Target: an in-plane stress of -0.208 GPa for CsAu (CsCl type), within 0.020 GPa. Setting: biaxial strain in the (001) plane. Method: PBEsol in VASP. Runs can be done only at -1, -0.5, +0.5 and +1 %, and at no other settings.

Run one is at +0.5 % and comes out at 0.109 GPa. The current value is too high. It is known that more stretching needs more tensile stress, so -0.5 % is the sensible next setting. It gives -0.109 GPa.

By a linear estimate from the last two points, the target sits at about -0.95 %. The run at -1 %, the closest available, gives -0.219 GPa. Close enough to -0.208 GPa, so no further runs are needed.

All of the runs above appear in the following table, in order of execution.

\begin{tabular}{lr}
\hline
strain (\%) & in-plane stress (GPa) \\
\hline
0.5 & 0.109 \\
-0.5 & -0.109 \\
-1 & -0.219 \\
\hline
\end{tabular}